The volume per atom across crystals that contain potassium: looking for a given value

The goal is to find which of 8 crystals that contain potassium has a volume per atom of 31.1 Å³, within 0.7 Å³. The volume per atom is calculated with PBE in VASP, one candidate at a time.

For all candidates, the mean atomic mass is already available. The following table lists it.

<table>
<tr><th>candidate</th><th>mean atomic mass (u)</th></tr>
<tr><td>KClO4 (Pnma)</td><td>23.1</td></tr>
<tr><td>K4Ag2SbAs (Amm2)</td><td>71.1</td></tr>
<tr><td>KCuO (half-Heusler)</td><td>39.5</td></tr>
<tr><td>KLiHI (P4mm)</td><td>43.5</td></tr>
<tr><td>RbKCd2Cl6 (P4/mmm)</td><td>56.2</td></tr>
<tr><td>CsKAgSbCl6 (F-43m)</td><td>61.4</td></tr>
<tr><td>K4HgP2 (R-3m)</td><td>59.8</td></tr>
<tr><td>KCuMoN2 (P-4m2)</td><td>45.3</td></tr>
</table>

Earlier results for crystals that contain potassium show a trend. Those with a higher mean atomic mass mostly have a larger volume per atom. We use this to guide the choice.

1. The first candidate is KLiHI. Its volume per atom comes out as 28.3 Å³.
2. This result is too low. So the next candidate should have a higher mean atomic mass. I chose KCuMoN2, with a mean atomic mass of 45.3 u. It gives 16.8 Å³.
3. The result for KCuMoN2 moved away from the target, against the rule of thumb. So the mean atomic mass is not all that counts. The search continues. Since the value is too low, the search moves to a higher mean atomic mass. The next candidate is K4Ag2SbAs, with 71.1 u. It gives 33.2 Å³.
4. The value lies above the target. A crystal with a lower mean atomic mass is therefore next. This is CsKAgSbCl6, at 61.4 u. The result is 31.2 Å³.

The result lies within the tolerance. This crystal is the answer, found after four runs.